This search seeks the share of Sn replaced by Ge at which the mean nearest-neighbour distance of SnO2 (I4_1/amd) equals 1.9007 Å within 0.0080 Å, computed with revPBE+D3(BJ) in CP2K. The accessible settings are restricted to 0, 25, 50, 75 and 100 %.

A first calculation at 75 % yields 1.9253 Å. Since the result is too high and a single run fixes no direction, 25 % is tried next and gives 1.9922 Å. From a straight line through the last two points, the target lies near 93 %. The run at 100 %, closest to it, yields 1.8841 Å. No setting meets the target of 1.9007 Å. It lies between the results for the neighbours 75 % and 100 %, both outside tolerance. 100 % comes closest, at 1.8841 Å, and a straight line between the two gives about 90 %.